Candidates: 9 crystals that contain copper. Wanted: a minimum direct gap of 0.572 eV, allowing 0.050 eV. Each is calculated in turn with LDA in FLEUR MaX-R8.1. These calculations use geometries relaxed earlier with HSE06.

The table gives the mean atomic mass of every candidate, already known before the search.

```
candidate,mean atomic mass (u)
GaCuO2 (R-3m),41
GaCuS2 (I-42d),49
AlCuO2 (R-3m),31
GaCuS2 (R-3m),49
Al3CuP2Se2 (P-4m2),46
TiCu2HgS4 (I-42m),63
Al3CuP2S2 (P-4m2),34
Zn2GaCuTe4 (I-42m),97
Al3CuP2Te2 (P-4m2),58
```

Past results for crystals that contain copper: where the mean atomic mass is higher, the minimum direct gap is mostly smaller. Choosing candidates on that basis.

Began with GaCuO2 and got 1.677 eV. The value is too high, so the next pick has a higher mean atomic mass. TiCu2HgS4, with 63 u, gives 0.392 eV. The last two results, joined by a straight line, meet the target at a mean atomic mass of about 60 u. Of the remaining crystals, Al3CuP2Te2 (58 u) is closest. It gives 0.599 eV. This crystal meets the target of 0.572 eV. Search ended after three runs.